## Density across crystals that contain titanium

I used PBEsol in VASP to find which of 12 crystals that contain titanium reaches a density of 6.14 g/cm³. The tolerance was 0.20 g/cm³, and each run covered one candidate. For all candidates, the mean atomic mass is known beforehand:

| candidate | mean atomic mass (u) |
|---|---|
| TiAlWC (P-6m2) | 67.7 |
| TiNbB4 (Immm) | 30.7 |
| TiCdSb2 (R3m) | 100.9 |
| LiTiAg2 (Heusler) | 67.6 |
| TiNiSi (P-62m) | 44.9 |
| Ti2NbVN4 (R3m) | 37.0 |
| Zr2TiMoB8 (Pmmm) | 34.4 |
| Hf2TiNbN4 (Pmmm) | 69.2 |
| Ti2TaC2 (P6_3/mmc) | 60.1 |
| TiTaN2 (P-3m1) | 64.2 |
| TiCrN2 (P-6) | 32.0 |
| HfTi3CN3 (P4mm) | 47.0 |

Among crystals that contain titanium, a higher mean atomic mass mostly goes with a higher density. That is what earlier results show. It guided my choice here.

The first candidate is Ti2NbVN4. Its density comes out as 6.53 g/cm³.

The result is above the target. I moved to a crystal with a lower mean atomic mass, TiCrN2 with 32.0 u. It comes out at 5.76 g/cm³.

Joining the last two results with a straight line, the target falls at a mean atomic mass of about 34.5 u. Of the remaining crystals, Zr2TiMoB8 is closest, at 34.4 u. It gives 6.18 g/cm³.

So this is the crystal that meets 6.14 g/cm³.